Finding a target effective electron mass among crystals that contain gallium

Candidates: 10 crystals that contain gallium. Target: an effective electron mass of 0.23 mₑ, within 0.01 mₑ. Method PBEsol, code Quantum ESPRESSO 7.5, one candidate per run.

Earlier calculations give the band gap of each candidate:

```
candidate	band gap (eV)
MgZn2GaInO6 (Pm)	0.923
Ga2InN3 (R3)	0.811
Al2GaSb3 (I-4m2)	0.701
YScGa2N4 (Pm)	1.712
SrGa2Se4 (Cccm)	1.710
Al3GaB2N6 (P31m)	3.832
Al3Ga2InAs4P2 (P1)	0.876
Ga3As2P (P6_3mc)	0.729
GaP (zinc blende)	1.453
Ga3AlN4 (Amm2)	2.217
```

Trend from earlier results, limited to crystals that contain gallium: larger band gap, mostly larger effective electron mass. Candidates are picked accordingly.

Starting with Al3Ga2InAs4P2 gives an effective electron mass of 0.09 mₑ. To bring the value up, Ga3AlN4 is taken next, with a larger band gap of 2.217 eV. It gives 0.20 mₑ. The result falls short of the target. Next is a crystal with a larger band gap, Al3GaB2N6 (3.832 eV), which gives 0.44 mₑ. Outcome: none. Interval for the band gap, from the results and the search rule: 2.217 eV to 3.832 eV. Untried candidates in that interval: none. Closest result: Ga3AlN4, 0.20 mₑ.